This search goes through 8 crystals that contain germanium for an effective hole mass of 1.725 mₑ, within 0.060 mₑ. PBEsol calculations in VASP 6.6.1 treat one candidate at a time. Earlier calculations give the band gap of each candidate:

```
candidate      structure  band gap (eV)
Al2Ga2GeSb2Te         C2          0.606
Mg2Ge2SbAs2P          C2          0.646
Sr4GeTe4Se           R3m          0.946
TiGeO3              Amm2          1.816
ZrGe2SnO6            R3m          2.202
Be2GeSnAs4           I-4          0.551
TiGeO4            P2_1/c          1.453
K6Au2Si5Ge3           Pm          0.724
```

In earlier results for crystals that contain germanium, band gap and effective hole mass mostly rise together. A candidate with a larger band gap is therefore expected to have a larger effective hole mass.

ZrGe2SnO6 comes first. Its effective hole mass is 2.003 mₑ.

That is too high, so the next candidate has a smaller band gap: TiGeO4, at 1.453 eV. It gives 1.689 mₑ.

After two runs, TiGeO4 reaches the target with 1.689 mₑ.